### Picking a crystal by its effective electron mass from crystals of three elements

Using LDA in GPAW, I calculate the effective electron mass of 10 crystals of three elements one by one until one comes to 0.39 mₑ, within 0.02 mₑ. For the structures themselves I relied on a prior relaxation with PBEsol.

For each candidate, the minimum direct gap is known from earlier work, and I collect the values in the following table.

\begin{tabular}{lrr}
\hline
candidate & structure & minimum direct gap (eV) \\
\hline
Si3Ge3N8 & Cc & 3.4 \\
Al3GaO6 & Cm & 3.3 \\
LiInO2 & I4\_1/amd & 2.6 \\
Cs2TeCl6 & Fm-3m & 2.7 \\
ZrSi5N8 & I-4 & 3.3 \\
GeSnO4 & Pmn2\_1 & 0.9 \\
ScAgO2 & P6\_3/mmc & 2.7 \\
ScInN2 & P3m1 & 1.2 \\
Na6ICl5 & Cmmm & 4.2 \\
PbSb2O6 & P-31m & 2.3 \\
\hline
\end{tabular}

I choose the candidates using a trend from earlier results: among crystals of three elements, the effective electron mass is mostly larger where the minimum direct gap is larger. I start with Al3GaO6. The calculation gives 0.34 mₑ. Too low. The next candidate should have a larger minimum direct gap, so I pick Si3Ge3N8 (3.4 eV), which gives 0.40 mₑ. With this result I have found the crystal I was looking for.